### Strain along [100] under uniaxial stress as a means of setting the density of BaCaGa2Bi2 (P2/m)

The question addressed here is what strain along [100] under uniaxial stress gives BaCaGa2Bi2 (P2/m) a density of 6.76 g/cm³, allowing a deviation of 0.01 g/cm³. It is answered by calculations with PBEsol in GPAW 26.7.0. Results can be obtained at -1.2, 0, +1.2 and +2.4 %, but not at intermediate or further settings.

The first run, at 0 %, gives 6.70 g/cm³. The result up to this point is too low. Given that stretching a crystal usually lowers its density, the setting −1.2 % is taken next, and it gives 6.76 g/cm³. This result is close enough to the target, within the stated tolerance, and the search ends at this point.